Using SCAN in VASP 6.6.1, I searched for the pressure at which Y2Al5BN8 (P3m1) has a minimum direct gap of 2.623 eV, within 0.020 eV. For the structures themselves, a prior relaxation with PBE was used. As for the grid, it covers 0, 3, 6 and 9 GPa and nothing in between, since no other settings could be run.

Starting at 0 GPa, the result is 2.514 eV. With the first run at the end of the range already too low, the search could only move one way. Running 6 GPa gave 2.724 eV.

From a linear estimate through the last two runs, the target should be near 3.1 GPa. The closest available setting, 3 GPa, gives 2.625 eV. That is within tolerance of the target, so the search stops here.